A search among films with (001) faces for a chosen ionisation energy

Among 12 films with (001) faces, I looked for one with an ionisation energy of 4.112 eV, within 0.100 eV, calculating the ionisation energy with PBEsol in the unnamed code for one candidate at a time. The table below lists the mean nearest-neighbour distance of each candidate, as known from earlier calculations.

\begin{tabular}{lrrr}
\hline
candidate & crystal structure & film & mean nearest-neighbour distance (Å) \\
\hline
PtI2(001) & P2\_1/c & 13.6 Å & 2.598 \\
GaCl2(001) & Pnna & 4.7 Å & 2.292 \\
NbGaO4(001) & P2/c & 12.4 Å & 1.896 \\
WPbS4(001) & I4\_1/a & 11.6 Å & 2.312 \\
Na2Be2O3(001) & P2\_1/c & 4.9 Å & 1.767 \\
Ba2HfO4(001) & I4/mmm & 20.0 Å & 2.249 \\
NaMgAs(001) & P4/nmm & 14.2 Å & 2.823 \\
Rh4As3PTe4(001) & – & 12 Å, P at the surface & 2.449 \\
BaMoO4(001) & I4\_1/a & 6.3 Å & 1.919 \\
LuGaO3(001) & C2/m & 17.9 Å & 1.902 \\
Li9Bi2Sb(001) & Immm & 7.0 Å & 2.725 \\
AuO(001) & C2/c & 5.1 Å & 1.946 \\
\hline
\end{tabular}

Earlier results for films with (001) faces show that those with a larger mean nearest-neighbour distance mostly have a lower ionisation energy. I used this to guide the choice of candidates.

For NaMgAs(001), the first candidate, the result was 3.017 eV. This value is too low. A smaller mean nearest-neighbour distance was called for, so I chose PtI2(001), at 2.598 Å, which gave 5.784 eV. The last two results, taken on a straight line, point to a mean nearest-neighbour distance of about 2.734 Å. With 2.725 Å, Li9Bi2Sb(001) comes nearest of the remaining candidates, and its result was 4.108 eV. This is the crystal I was looking for, so the search ends here.